Matching the mean nearest-neighbour distance of AlCuTe2 (I-42d) to a target by changing the biaxial strain in the (100) plane

The aim is to find the biaxial strain in the (100) plane at which AlCuTe2 (I-42d) has a mean nearest-neighbour distance of 2.551 Å, to within 0.002 Å. Calculations use PBEsol in the unnamed code. Runs are possible only at -3, -1.5, 0, +1.5 and +3 %.

A first calculation at 0 % yields 2.572 Å. The value so far is too high. Since stretching a crystal usually moves its atoms apart, the next setting is -1.5 %. It gives 2.561 Å.

A straight line through the last two runs reaches the target at about -2.9 %. The nearest available setting is -3 %. It gives 2.551 Å. This value is within the tolerance of the target. The search took three runs in total.